The strain along [100] under uniaxial stress needed for a chosen density in Co5NiIr2 (C2/m)

Target: a density of 12.749 g/cm³ for Co5NiIr2 (C2/m), with a tolerance of 0.010 g/cm³. We vary the strain along [100] under uniaxial stress and calculate each case with MACE-MPA-0 in MACE 0.3.16. The available runs are at -1.6, -0.8, 0, +0.8 and +1.6 % only.

At -1.6 % the result is 12.797 g/cm³. The value so far is too high. Since stretching a crystal usually lowers its density, the next setting to try is 0 %, and it gives 12.703 g/cm³. The linear estimate from the last two runs is about -0.78 %. The nearest setting we can use is -0.8 %: 12.751 g/cm³. That is within the tolerance, so the search stops here.

The table below lists every run described above, in the order they were made.

| strain (%) | density (g/cm³) |
|---|---|
| -1.6 | 12.797 |
| 0 | 12.703 |
| -0.8 | 12.751 |